We search among 12 films with (010) faces for one with an ionisation energy of 7.28 eV. A difference of 0.07 eV is allowed. Each candidate is calculated in turn with PBEsol in VASP.

The band gap of every candidate is known from earlier calculations. Here they are.

<table>
<tr><th>candidate</th><th>crystal structure</th><th>film</th><th>band gap (eV)</th></tr>
<tr><td>Ge3Sn2Te3Se2(010)</td><td>Cm</td><td>6.3 Å</td><td>0.2</td></tr>
<tr><td>AlIn4Sb2P3(010)</td><td>Cm</td><td>4.3 Å</td><td>1.5</td></tr>
<tr><td>MgCd2HgSe4(010)</td><td>Cm</td><td>6.4 Å</td><td>1.5</td></tr>
<tr><td>Al3Ga2InN6(010)</td><td>Cm</td><td>14.4 Å</td><td>2.1</td></tr>
<tr><td>LaYO3(010)</td><td>P2_1/m</td><td>3.8 Å</td><td>3.2</td></tr>
<tr><td>GeSn4Te2S3(010)</td><td>R3m</td><td>8.3 Å</td><td>0.8</td></tr>
<tr><td>Al2In2AsN3(010)</td><td>Cm</td><td>5.3 Å</td><td>0.5</td></tr>
<tr><td>ZrHfO4(010)</td><td>Pc</td><td>10.5 Å</td><td>3.9</td></tr>
<tr><td>CdSbS2Br(010)</td><td>C2/m</td><td>3.9 Å</td><td>2.4</td></tr>
<tr><td>Ge4Te2SeS(010)</td><td>Cm</td><td>8.0 Å</td><td>0.6</td></tr>
<tr><td>Ga5SbAs4(010)</td><td>Imm2</td><td>10.2 Å</td><td>0.3</td></tr>
<tr><td>AlGaIn2As3P(010)</td><td>Cm</td><td>6.2 Å</td><td>0.4</td></tr>
</table>

Earlier results for films with (010) faces show a pattern. Those with a larger band gap mostly have a higher ionisation energy. We use this to choose the next candidate.

1. The first candidate is Ge3Sn2Te3Se2(010). Its ionisation energy comes out as 4.49 eV.
2. This is too low. So we pick a crystal with a larger band gap: LaYO3(010), with 3.2 eV. It gives 4.67 eV.
3. This lies below the target. So we move to a larger band gap. ZrHfO4(010) has 3.9 eV and gives 7.23 eV.

So this is the crystal we were looking for.